# Searching films with (001) faces that contain aluminium for a target density of states near the Fermi level

The aim is a density of states near the Fermi level of 0.42 states/eV per atom, within 0.02 states/eV per atom, among 8 films with (001) faces that contain aluminium. Each candidate gets its own PBEsol calculation in VASP 6.6.1.

Mean nearest-neighbour distances for each candidate, from earlier calculations:

```
candidate         crystal structure                     film  mean nearest-neighbour distance (Å)
Al2Co(001)                   I4/mmm                   12.4 Å                                2.475
Al4Co3(001)                    C2/m                   13.5 Å                                2.364
TiAl2(001)                 I4_1/amd                    6.0 Å                                2.722
Mg2Al3Cu2Ge(001)                  –  14 Å, Ge at the surface                                2.508
Al12W(001)                     Im-3                    3.8 Å                                2.671
Al2CoPt(001)                   P2_1                    9.4 Å                                2.417
AlAu(001)                         –  12 Å, Al at the surface                                2.571
Al9Pt2(001)                  P2_1/c                    4.4 Å                                2.464
```

Guiding the choice: in earlier results for films with (001) faces that contain aluminium, those with a larger mean nearest-neighbour distance mostly had a lower density of states near the Fermi level.

Starting with Al4Co3(001), the result is 0.98 states/eV per atom.

Above target, so the next pick is Al12W(001), whose mean nearest-neighbour distance, 2.671 Å, is larger. Result: 0.64 states/eV per atom.

Too high. Next is TiAl2(001), which has a larger mean nearest-neighbour distance (2.722 Å), giving 0.43 states/eV per atom.

This is the crystal we were looking for, so the search stops here.